**Searching point defects in crystals that contain selenium for a target change in volume per atom**

Which of 9 point defects in crystals that contain selenium has a change in volume per atom of -0.61 %, within 0.09 %? The change in volume per atom is calculated with PBE+D3(BJ) in VASP, one candidate at a time. Earlier calculations give the distance to the site's neighbours of each candidate, as listed below.

```
candidate  crystal structure                      defect  mean distance to neighbours (Å)
Pt2TeSe2S                 Pm                      25% As                           2.5384
TaWTe2Se2               P3m1   P-doped, cell of 24 atoms                           2.4511
WMo3SeS7                P3m1                    11.1% Re                           2.3861
BiSe                   P-3m1                     16.7% S                           2.9820
ZrSeS                   P3m1  Bi-doped, cell of 27 atoms                           3.0736
W3MoSe6S2                 Pm  As-doped, cell of 24 atoms                           2.5415
PtSe2              CdI2 type  Cl-doped, cell of 27 atoms                           2.5928
PtSnSe2S2               P3m1  Bi-doped, cell of 36 atoms                           2.7367
NbWSe3S                 P3m1                    8.33% Bi                           2.9562
```

Within point defects in crystals that contain selenium, distance to the site's neighbours and change in volume per atom mostly rise together in earlier results, with a larger distance to the site's neighbours giving a larger change in volume per atom. This guides which candidate comes next. The first calculation, for Pt2TeSe2S with 25% As, gives -1.95 %. Since the value is too low, Bi-doped PtSnSe2S2 follows, with its larger distance to the site's neighbours of 2.7367 Å. The result is 0.43 %. A straight line through the last two results puts the target at a distance to the site's neighbours of about 2.6500 Å. Of those left, Cl-doped PtSe2 comes nearest (2.5928 Å), and it gives 0.53 %. Cl-doped PtSe2 goes the wrong way, which shows that distance to the site's neighbours is not all that matters. The search continues from here. Since the value is too high, As-doped W3MoSe6S2 follows, with its smaller distance to the site's neighbours of 2.5415 Å. The result is -0.59 %. It is therefore the crystal that was sought, and no further candidates need checking.